### Matching a wanted band gap within crystals that contain selenium

One candidate at a time, GLLB-SC calculations in GPAW give the band gap of 13 crystals that contain selenium, until one reaches 2.9 eV within 0.1 eV. The structures used here had first been relaxed with PBEsol. The candidates and their known mean atomic masses are as follows.

| candidate | structure | mean atomic mass (u) |
|---|---|---|
| BeSe | zinc blende | 44.0 |
| MgZnSe2 | P3m1 | 61.9 |
| MgCdHgSe3 | P3m1 | 95.7 |
| GeSnSe4 | I-4 | 84.5 |
| Ca4SbAsSe | P3m1 | 62.3 |
| GePbSeS | Pmn2_1 | 97.7 |
| MgZnSe2 | P6_3mc | 61.9 |
| Ag2Se | Cmcm | 98.2 |
| LiZr2BiSe6 | Pmm2 | 87.2 |
| Pb2SeS | P-3m1 | 131.4 |
| Cd2Pb2SeS3 | P3m1 | 101.8 |
| RuSe2 | Pa-3 | 86.3 |
| Cd3TeSeS | Pmm2 | 96.0 |

Among crystals that contain selenium, a higher mean atomic mass has mostly gone with a smaller band gap in earlier results, and the search uses this. The calculation for RuSe2, the first candidate, gives 1.0 eV. Since the value falls short of the target, BeSe follows, with a lower mean atomic mass of 44.0 u. It yields 4.2 eV. Since the value exceeds the target, Ca4SbAsSe follows, with a higher mean atomic mass of 62.3 u. It yields 2.4 eV. Too low. The next candidate should have a lower mean atomic mass, so we take MgZnSe2 (P3m1) (61.9 u). Its result is 2.9 eV. This result lies within the tolerance, which identifies the crystal being searched for.